To find a crystal with an effective electron mass of 0.46 mₑ, within 0.01 mₑ, candidates from a set of 12 crystals that contain aluminium are calculated one by one. The calculations use PBEsol in the unnamed plane-wave code.

Earlier calculations give the band gap for every candidate, as shown in the following table.

```
candidate       structure  band gap (eV)
AlGaIn2O6           P-6m2           1.80
AlGaInN3           P6_3mc           0.91
AlGa7P8             P-4m2           1.40
ScAlGa4In2Se12         P1           0.61
LaLu3Al4O12         Im-3m           3.13
Al2Ga4PN5              C2           0.95
Al3GaInN5             R3m           1.09
Al3InSb2As2            C2           1.04
AlInO3                R3c           2.43
Li2Al2TeSe3            C2           2.54
Al5In2Sb4AsP2          Cm           0.49
Al4SbAs3            P-43m           0.65
```

The choice of candidates is guided by earlier results for crystals that contain aluminium. In these, a larger band gap has mostly come with a larger effective electron mass.

Li2Al2TeSe3 is calculated first, with a result of 0.35 mₑ. The last result is too low, so a crystal with a larger band gap is next: LaLu3Al4O12, whose band gap is 3.13 eV. It gives 0.47 mₑ. This crystal meets the target of 0.46 mₑ, which ends the search.